**Li2S (antifluorite): birefringence against biaxial strain in the (001) plane**

Question: at which biaxial strain in the (001) plane does the birefringence of Li2S (antifluorite) reach -0.006, within 0.001? Calculations with PBEsol in Quantum ESPRESSO answer it. Settings are limited to -2, -1, 0, +1 and +2 %.

Starting at 0 % gives 0.000.

Too high. One run gives no direction, so the second is at +1 %, giving -0.003.

A straight line through the two latest runs hits the target at about +2.0 %. At +2 %, the nearest available setting, the result is -0.006.

That is close enough to the target of -0.006, and the search stops after three runs.